### A search among crystals of space group C222 for a wanted formation energy

Among 11 crystals of space group C222, which one has a formation energy of -2.9419 eV/atom, within 0.0600 eV/atom? To answer this, we calculate the formation energy with PBE in CP2K 2026.2, one candidate after another. For every candidate, the mean atomic mass is already known. The table lists it.

| candidate | mean atomic mass (u) |
|---|---|
| Sc3Ge2SbTe4Se4 | 87.7 |
| ZrTa2Si6 | 69.1 |
| Zr3HfS8 | 59.1 |
| CdAuPb8 | 196.7 |
| AuPdSb8 | 127.7 |
| Ti3MoN2 | 44.6 |
| BaCaAl2Ga6 | 65.0 |
| ZrHfNb2O8 | 48.6 |
| HfSi4Ge6Sn | 70.4 |
| GaAlAs2 | 61.6 |
| Li2Ta3NbIn2N8 | 62.0 |

Earlier results for crystals of space group C222 show a pattern. Those with a higher mean atomic mass mostly have a higher formation energy. This guides the choice of candidates. The search starts with BaCaAl2Ga6, which gives -0.3669 eV/atom. Too high. We move to a lower mean atomic mass and select ZrHfNb2O8, with 48.6 u. There the value is -2.9019 eV/atom. This crystal meets the requirement, and the search ends.